PBEsol calculations in VASP are run on 10 films that contain iodine, one at a time, until one shows an ionisation energy of 4.9 eV within 0.1 eV. Earlier calculations give the mean nearest-neighbour distance of each candidate:

```
candidate        crystal structure                   film  mean nearest-neighbour distance (Å)
KSr2AsI2(11-20)              P-6m2                  6.7 Å                                3.168
PtI2(010)                   P2_1/c                 12.8 Å                                2.578
NaIO4(001)                  I4_1/a                  8.8 Å                                1.902
Zn2PI(11-20)                  P3m1                  4.0 Å                                2.340
CsTlICl(110)                  P4mm                 10.3 Å                                3.133
ZnCdAsI(11-20)                 R3m                  8.9 Å                                2.489
InI(010)                      Cmcm                  6.2 Å                                3.184
Li2IBr(11-20)                    –  8 Å, I at the surface                                2.541
Cd2AsI(11-20)                  R3m                  6.7 Å                                2.620
RbPbI3(010)                   Pnma                  4.7 Å                                3.106
```

Earlier calculations on films that contain iodine show mean nearest-neighbour distances and ionisation energies mostly moving in opposite directions: a larger mean nearest-neighbour distance tends to come with a lower ionisation energy. The search relies on this. The search starts with Li2IBr(11-20), which yields 6.8 eV. The result lies above the target. A crystal with a larger mean nearest-neighbour distance comes next, RbPbI3(010) (3.106 Å), and gives 6.0 eV. The last result is above the target, so InI(010) follows, whose mean nearest-neighbour distance of 3.184 Å is larger. It yields 4.7 eV. A straight line through the two latest results reaches the target at a mean nearest-neighbour distance near 3.172 Å. KSr2AsI2(11-20) has the closest mean nearest-neighbour distance of the remaining crystals, 3.168 Å, and yields 2.7 eV. The rule of thumb fails for KSr2AsI2(11-20), whose result is further from the target. Since the mean nearest-neighbour distance does not tell the whole story, the search continues. Since the value falls short of the target, we pick CsTlICl(110), with a smaller mean nearest-neighbour distance of 3.133 Å. Its result is 4.9 eV. The result meets the target, so this crystal ends the search.